Which share of Si replaced by As brings the lattice parameter b of NiPt3Si4 (Pm) to 3.554 Å, give or take 0.001 Å? The answer comes from r2SCAN calculations in VASP. At present, the runs are limited to 0, 6.25, 12.5 and 25 %.

The first run, at 12.5 %, gives 3.571 Å.

The value is above the target. With only one run, the direction is not yet known, so 25 % is tried next and gives 3.573 Å.

The last step went the wrong way, so the next run is on the other side, at 6.25 %. It gives 3.554 Å.

This is within the tolerance, so the search ends here.